### Finding the strain along [100] under uniaxial stress that gives SiGe3 (P-4m2) the wanted uniaxial stress

At what strain along [100] under uniaxial stress does the uniaxial stress of SiGe3 (P-4m2) come to 2.13 GPa, within 0.20 GPa? This is settled by calculations with LAMMPS 22 Jul 2025 using Tersoff. It should be kept in mind that the available settings are limited to -1.5, -0.75, +0.75 and +1.5 %.

At −0.75 %, the initial calculation yields −1.09 GPa. The result so far was too low, and since more stretching needs more tensile stress, the next run used +1.5 %, which gave 2.16 GPa. The result is therefore close enough to the target, and the search concluded after two runs. Interpolated between the runs, the setting for a value of precisely 2.13 GPa is about +1.479 %.